**Finding the pressure that gives Mg (hcp) a chosen density**

We want the pressure at which Mg (hcp) has a density of 1.88 g/cm³. A deviation of up to 0.01 g/cm³ is acceptable. The calculations use RPBE in SIESTA 5.4.2. Runs are available only at 0, 2, 4, 6 and 8 GPa.

The starting point is 0 GPa. There the value is 1.72 g/cm³. So far the value is too low. We know that pressure raises the density. The search therefore moves to 4 GPa. The result is 1.88 g/cm³. This falls within the tolerance. No further runs are needed.